## Crystals that contain magnesium with a prescribed density

Task: find, among 14 crystals that contain magnesium, a crystal whose density is 1.9 g/cm³ (tolerance 0.2 g/cm³). Method: PET-OMat-S, program: UPET 0.3.1, one candidate per run. For each candidate, the mean atomic mass is already available:

<table>
<tr><th>candidate</th><th>structure</th><th>mean atomic mass (u)</th></tr>
<tr><td>Mg2ZnCdTe4</td><td>Pm</td><td>92</td></tr>
<tr><td>Mg3Te2Se</td><td>C222</td><td>68</td></tr>
<tr><td>Sr2MgCd3Bi2Sb2</td><td>Cm</td><td>120</td></tr>
<tr><td>MgHgTeSe</td><td>Pmm2</td><td>108</td></tr>
<tr><td>MgPb4SeS4</td><td>Cm</td><td>106</td></tr>
<tr><td>MgZnSi</td><td>half-Heusler</td><td>39</td></tr>
<tr><td>Mg3B2O6</td><td>Pnnm</td><td>17</td></tr>
<tr><td>MgGa2C2</td><td>P-6m2</td><td>38</td></tr>
<tr><td>MgHgS2</td><td>I-42d</td><td>72</td></tr>
<tr><td>MgO</td><td>zinc blende</td><td>20</td></tr>
<tr><td>MgF2</td><td>P3_121</td><td>21</td></tr>
<tr><td>MgZnSe2</td><td>Imma</td><td>62</td></tr>
<tr><td>Mg2Cd5S7</td><td>R3m</td><td>60</td></tr>
<tr><td>MgS</td><td>R3m</td><td>28</td></tr>
</table>

Among crystals that contain magnesium, a higher mean atomic mass has mostly gone with a higher density in earlier results. The search uses this as a guide.

1. MgF2 is calculated first and gives 1.5 g/cm³.
2. Too low, so a higher mean atomic mass is chosen: MgS, at 28 u. Result: 2.0 g/cm³.

This is the crystal that was looked for. The search took two runs.